## Which of the crystals that contain magnesium has the wanted band gap

10 crystals that contain magnesium. Looking for a band gap of 2.00 eV (within 0.10 eV). One calculation per candidate, r2SCAN in the unnamed plane-wave code. Relaxation was done separately, with PBE. Known mean atomic mass for each candidate:

```
candidate      structure  mean atomic mass (u)
LaMg           CsCl type                  81.6
Mg7HgSe2S6            Cm                  45.1
MgZnSnO4          Pmc2_1                  38.9
Mg2TiGeO6             R3                  26.5
Mg2GeSnO6             R3                  33.6
MgCuO2            Pmn2_1                  30.0
MgZn3Se2S2          P3m1                  55.3
Li4Mg2ZnCdAg8       P2/m                  69.8
MgMnSe2              R3m                  59.3
MgHfO3                Cm                  50.2
```

For crystals that contain magnesium, a higher mean atomic mass mostly goes with a smaller band gap. That is from earlier results. We use it to pick the next candidate. Began with Mg7HgSe2S6, which gives 2.27 eV. Too high. Next comes MgZn3Se2S2, whose mean atomic mass is higher at 55.3 u. Its result is 1.99 eV. That matches the target of 2.00 eV. This is the crystal we looked for.